We look for the pressure that brings the mean nearest-neighbour distance of Al2CoCu (P4/mmm) to 2.4585 Å, with a tolerance of 0.0020 Å, using PBEsol calculations in GPAW 26.7.0. Calculations are possible at 0, 2.5, 5, 7.5 and 10 GPa, but not at any setting in between.

The first run, at 0 GPa, gives 2.4817 Å. Our value is too high. It is known that pressure usually brings the atoms closer together, so the search continues with 5 GPa. This gives 2.4590 Å. This result is close enough to the target, so no further runs are needed.